The task: find, among 11 crystals of space group P3m1 that contain antimony, a crystal whose maximum zone-centre phonon frequency without LO shift equals 216 cm⁻¹ to within 20 cm⁻¹. PET-MAD-S 1.6 calculations in UPET handle one candidate at a time.

From earlier calculations we already know the volume per atom of every candidate. The table collects these values.

```
candidate   volume per atom (Å³)
K2Cd2SbP                    34.8
In2SbP                      30.1
B2SbP                       14.8
Ga5In3Sb8                   31.2
Ga2SbP                      24.4
AlIn3SbAs3                  28.5
CaZn2SbP                    22.1
GaIn2Sb2N                   25.9
AlGa3Sb2P2                  24.5
Al2SbP                      24.8
Al3SbAsN                    20.1
```

Among crystals of space group P3m1 that contain antimony, a larger volume per atom mostly goes with a lower maximum zone-centre phonon frequency without LO shift, according to earlier results. This guides our choice of candidates.

GaIn2Sb2N comes first. Its maximum zone-centre phonon frequency without LO shift is 509 cm⁻¹. That is too high, so we take a crystal with a larger volume per atom: K2Cd2SbP, with 34.8 Å³. It gives 191 cm⁻¹. That is too low, so we take a crystal with a smaller volume per atom: Ga5In3Sb8, with 31.2 Å³. It gives 218 cm⁻¹. With this the target 216 cm⁻¹ is reached, and this crystal is our answer. The search uses three runs.